This search looks for the strain along [0001] under uniaxial stress that brings the volume per atom of WMoS4 (P-6m2) to 18.082 Å³, within 0.010 Å³, using r2SCAN+D3(BJ) in VASP. Calculations are available at 0, +0.5, +1 and +1.5 % and at no other settings.

Run one is at 0 % and gives 17.910 Å³.

Current result too low, and stretching a crystal usually gives it more volume, so the search moves to +1 %. Result: 18.079 Å³. Target reached within the tolerance after two runs, so no further runs are needed.